The following question is considered: which of 12 crystals that contain aluminium has a formation energy of −0.6799 eV/atom, within 0.1000 eV/atom? The formation energy is obtained with PET-MAD-S 1.6+D3(BJ) in UPET, one candidate after another. Earlier calculations provide the volume per atom for every candidate. These values are collected in the following table.

| candidate | structure | volume per atom (Å³) |
|---|---|---|
| Al2B3As3P2 | Cm | 15.8 |
| AlB5PN5 | Cm | 11.6 |
| Al4In3As2P5 | Cm | 22.9 |
| LiAlF4 | R-3m | 9.4 |
| Y2ScAlN4 | C2/m | 12.1 |
| Al3GaB2N6 | P1 | 8.7 |
| YAl5N6 | P2/m | 9.2 |
| Al3Ga4As7 | R3m | 22.5 |
| AlP | wurtzite | 20.3 |
| KAl2AgF8 | Cmmm | 12.3 |
| Al3Ga2As5 | I-4m2 | 22.5 |
| AlSb | wurtzite | 29.1 |

The selection makes use of the observation, from earlier results for crystals that contain aluminium, that a larger volume per atom is mostly accompanied by a higher formation energy.

For the first candidate, Y2ScAlN4, the calculation gives −1.8201 eV/atom. Since the value falls short of the target, a candidate with a larger volume per atom is chosen, namely AlP (20.3 Å³). The calculation yields −0.7115 eV/atom. The target of −0.6799 eV/atom is met within the tolerance, and the search among the crystals ends here.